Matching a wanted mean nearest-neighbour distance among crystals of space group P4/mbm that contain fluorine

The question is which of 8 crystals of space group P4/mbm that contain fluorine reaches a mean nearest-neighbour distance of 2.1993 Å, within 0.0100 Å. We answer it by calculating one candidate after the other with PBE in Quantum ESPRESSO 7.5.

The table below lists the mean atomic mass of each candidate, which is already known.

```
candidate,mean atomic mass (u)
RbBF4,28.7
Rb3TiF7,39.8
RbAlF4,31.4
Cs3CuF5,61.9
RbScF4,34.4
Cs3TiF7,52.7
K3TiF7,27.1
RbTlF4,61.0
```

For crystals of space group P4/mbm that contain fluorine, earlier results suggest that mean atomic mass and mean nearest-neighbour distance mostly rise together. A candidate with a higher mean atomic mass is therefore likely to have a larger mean nearest-neighbour distance, and we choose accordingly.

Our first candidate, RbBF4, has a mean nearest-neighbour distance of 1.8239 Å. We fall short of the target, so the next candidate is Cs3TiF7, with a higher mean atomic mass of 52.7 u. Its result is 2.3274 Å. Since we are above the target, we choose a crystal with a lower mean atomic mass. Rb3TiF7, at 39.8 u, gives 2.2620 Å. Too high, then, and so the next candidate should have a lower mean atomic mass. We take RbScF4 (34.4 u) and find 2.2013 Å. The search is finished, since this crystal comes close enough to 2.1993 Å. It took four runs.